Biaxial strain in the (111) plane needed for a given band gap in CsSnI3 (cubic perovskite)

The aim is to find the biaxial strain in the (111) plane at which CsSnI3 (cubic perovskite) has a band gap of 0.179 eV, within 0.006 eV. Method: r2SCAN in VASP 6.6.1. The crystal structures were relaxed beforehand with PBEsol. Runs are possible only at the following settings: -2.4, -1.6, -0.8 and 0 %.

The first run, at −1.6 %, gives 0.228 eV.

The value is above the target. With one run the direction is unknown, so a second run follows at 0 %. It gives 0.308 eV.

The last two results, joined by a straight line, hit the target at about −2.58 %. A run at −2.4 %, the nearest setting, gives 0.183 eV.

That result is close enough to 0.179 eV. The search stops after three runs.